Among 13 indium vacancies, one with a defect formation energy of 8.3 eV, within 0.2 eV, is sought. Candidates are calculated one at a time with PBEsol in VASP. The outward shift of the neighbours of each candidate is known from earlier calculations:

```json
[
  {"candidate": "In8As7P", "crystal structure": "I-42m", "defect": "In vacancy (next to 3 As and 1 P), cell of 31 atoms", "mean outward shift of neighbours (Å)": -0.32},
  {"candidate": "GaInO3", "crystal structure": "R32", "defect": "In vacancy, cell of 39 atoms", "mean outward shift of neighbours (Å)": 0.15},
  {"candidate": "AlGa3In4N8", "crystal structure": "P3m1", "defect": "In vacancy (site 2 of 4), cell of 47 atoms", "mean outward shift of neighbours (Å)": 0.08},
  {"candidate": "Ga2In3As5", "crystal structure": "R3m", "defect": "In vacancy (site 2 of 3), cell of 29 atoms", "mean outward shift of neighbours (Å)": -0.43},
  {"candidate": "Zn2InCuSe4", "crystal structure": "I-42m", "defect": "In vacancy, cell of 31 atoms", "mean outward shift of neighbours (Å)": -0.20},
  {"candidate": "TaInO4", "crystal structure": "P2/c", "defect": "In vacancy, cell of 23 atoms", "mean outward shift of neighbours (Å)": 0.06},
  {"candidate": "In3AsPN", "crystal structure": "Imm2", "defect": "In vacancy (next to 2 N and 2 P), cell of 29 atoms", "mean outward shift of neighbours (Å)": -0.19},
  {"candidate": "GaInBAs3", "crystal structure": "P3m1", "defect": "In vacancy, cell of 23 atoms", "mean outward shift of neighbours (Å)": -0.43},
  {"candidate": "AlInAs2", "crystal structure": "P-4m2", "defect": "In vacancy, −2.4% biaxial strain in the (001) plane, cell of 31 atoms", "mean outward shift of neighbours (Å)": -0.38},
  {"candidate": "AlIn4P5", "crystal structure": "Cm", "defect": "In vacancy (site 4 of 4), cell of 29 atoms", "mean outward shift of neighbours (Å)": -0.29},
  {"candidate": "InBiSe3", "crystal structure": "–", "defect": "In vacancy, sheet, cell of 19 atoms", "mean outward shift of neighbours (Å)": 0.24},
  {"candidate": "ScAl2In3N6", "crystal structure": "P3m1", "defect": "In vacancy (site 3 of 3), cell of 35 atoms", "mean outward shift of neighbours (Å)": 0.15},
  {"candidate": "CsInO2", "crystal structure": "P6_3/mmc", "defect": "In vacancy, cell of 31 atoms", "mean outward shift of neighbours (Å)": 0.29}
]
```

Earlier results for indium vacancies show that a larger outward shift of the neighbours mostly goes with a higher defect formation energy. This guides the choice among the candidates.

The In vacancy in GaInO3 comes first and gives 7.9 eV.

Too low, hence a larger outward shift of the neighbours. The In vacancy in InBiSe3, at 0.24 Å, gives 2.8 eV.

The result for the In vacancy in InBiSe3 moved away from the target, against the rule of thumb, so outward shift of the neighbours is not all that counts. The search goes on. To bring the value up, the In vacancy in CsInO2 with a larger outward shift of the neighbours (0.29 Å) is calculated next: 8.2 eV.

This crystal meets the target 8.3 eV within the tolerance and ends the search after three runs.